This section searches 10 crystals that contain calcium for one with a band gap of 4.32 eV, to within 0.20 eV. Candidates are calculated one at a time with LDA in GPAW 26.7.0. Before these calculations, the structures were relaxed with a different method, PBEsol. For all candidates the mean atomic mass is available in advance, as shown below.

| candidate | mean atomic mass (u) |
|---|---|
| CaHF (half-Heusler) | 20.03 |
| Ca2TeSe (R3m) | 71.68 |
| CaZn2BiP (Pmmm) | 82.16 |
| Ca2AsBr (P3m1) | 58.75 |
| CaCu2O2 (I4_1/amd) | 39.83 |
| BaCaHf2O6 (P4/mmm) | 63.04 |
| CaHfAl2O6 (Imm2) | 36.85 |
| Ca2CoAg (P4/mmm) | 61.74 |
| Ca4CI4 (I4/mmm) | 75.55 |
| CaCd (R-3m) | 76.24 |

Among crystals that contain calcium, earlier results show that those with a higher mean atomic mass mostly have a smaller band gap. This trend guided the choice of candidates.

The search begins with Ca2TeSe, for which the calculation gives 2.41 eV. This is too low, so a crystal with a lower mean atomic mass is tried next: Ca2AsBr, whose mean atomic mass is 58.75 u. It gives 1.64 eV. With Ca2AsBr, the result moved in the direction opposite to the one suggested by the mean atomic mass. The rule of thumb is thus only approximate, and the search proceeds. With the result too low, CaHF is chosen next for its lower mean atomic mass of 20.03 u. It gives 4.39 eV. This crystal therefore meets the target of 4.32 eV, and no further candidates need to be examined.